We search 9 crystals of space group Fmm2 for a formation energy of -0.9116 eV/atom, allowing a deviation of 0.0800 eV/atom. The calculations, one candidate at a time, use PBE in SIESTA.

We can use the mean atomic mass, which is already known for all candidates, and which the table below lists.

```
candidate	mean atomic mass (u)
Ga4In4Sb5AsP2	92.7
BaZrHfSnO6	62.2
Al12Ni2Rh6IrRu3	64.8
Si3SnO8	27.6
Mg2Cd2Te3Se	91.9
Mg2Pb2Te3Se	115.6
Mg2Hg2Te3Se	113.9
Cu3Ag2Au	100.6
Mg2Zn2Te3Se	80.1
```

For crystals of space group Fmm2, earlier results suggest that a higher mean atomic mass mostly goes with a higher formation energy. This trend helps us decide which candidate to try next.

1. The calculation for Mg2Pb2Te3Se, our first candidate, yields -0.5834 eV/atom.
2. Since we are above the target, the next candidate should have a lower mean atomic mass. We choose Cu3Ag2Au, whose mean atomic mass is 100.6 u, and get 0.2892 eV/atom.
3. Against our expectation, the result for Cu3Ag2Au moved away from the target, a reminder that the mean atomic mass is only a rough guide. The search continues. Because the value is above the target, we look for a lower mean atomic mass and take Al12Ni2Rh6IrRu3 (64.8 u). Its result is -0.9326 eV/atom.

With this result the search is over, because this crystal is the one being sought.